This section determines the pressure at which the density of MgSe (wurtzite) reaches 3.373 g/cm³, within 0.020 g/cm³. The question is answered by calculations with PBEsol in VASP. Calculations can be performed only at the following settings: 0, 1.5, 3, 4.5 and 6 GPa.

The search begins at 0 GPa, where the result is 3.280 g/cm³. It is known that pressure raises the density. As the value at this stage is too low, the search proceeds to 3 GPa, which gives 3.468 g/cm³.

Drawing a straight line through the two most recent runs gives an estimate of about 1.5 GPa. Of the available settings, 1.5 GPa lies nearest, and the run there gives 3.378 g/cm³. The target of 3.373 g/cm³ is met at 1.5 GPa, where the result is 3.378 g/cm³. In all, three runs were made.